Finding the biaxial strain in its plane that gives WMoTe4 (single layer) the wanted ionisation energy

Using HSE06@PBE in GPAW, I search for the biaxial strain in its plane at which the ionisation energy of WMoTe4 (single layer) equals 4.89 eV, within 0.01 eV. For the structures themselves I relied on a prior relaxation with PBEsol. The settings at which I am able to carry out runs are 0, +0.8, +1.6 and +2.4 %.

The first run, at +0.8 %, gives 4.91 eV. That is too high, and a single run does not tell me which way to go, so I make a second run at +1.6 %. It gives 4.94 eV. A straight line through the last two runs reaches the target at about +0.27 %. The nearest setting available is 0 %, which gives 4.88 eV. The result is close enough to the target, so I end the search after three runs.